## Which biaxial strain in the (111) plane brings CuBC4N4 (P-43m) to the wanted volume per atom?

We calculate the volume per atom of CuBC4N4 (P-43m) with PET-OMAD-S in UPET at several values of the biaxial strain in the (111) plane, and stop when it reaches 15.55 Å³ within 0.02 Å³. At present the workflow accepts just the settings -2.4, -1.2, 0, +1.2 and +2.4 %.

The first run, at -2.4 %, gives 15.26 Å³. The result so far is too low. Since stretching a crystal usually gives it more volume, the search moves to -1.2 %, which gives 15.38 Å³.

The last two runs define a straight line that meets the target at roughly +0.5 %. We take 0 %, the nearest available setting, and obtain 15.49 Å³. A straight line through the last two runs reaches the target at about +0.7 %. The nearest available setting is +1.2 %, and it gives 15.54 Å³. This falls within the tolerance, which completes the search in four runs.

The following table collects every run from the steps above in the order we carried them out.

| strain (%) | volume per atom (Å³) |
|---|---|
| -2.4 | 15.26 |
| -1.2 | 15.38 |
| 0 | 15.49 |
| 1.2 | 15.54 |